The task is to find the pressure at which HgRuP2 (R3m) has a volume per atom of 20.52 Å³, to within 0.07 Å³. Calculations with LAK, run in VASP 6.6.1, are used for this. The admissible settings are 0, 1.5, 3 and 6 GPa, and no values between them are computed.

At 0 GPa, the starting point, the result is 21.85 Å³. The current value is too high, and pressure lowers the volume per atom. Accordingly, 1.5 GPa is chosen next. It gives 21.47 Å³. The last two results, joined by a straight line, meet the target at about 5.2 GPa. At 6 GPa, the available setting closest to this, the result is 20.53 Å³. The result lies within the tolerance of the target value, and the search stops after three runs.

The table that follows summarizes every run above, ordered as performed.

| pressure (GPa) | volume per atom (Å³) |
|---|---|
| 0 | 21.85 |
| 1.5 | 21.47 |
| 6 | 20.53 |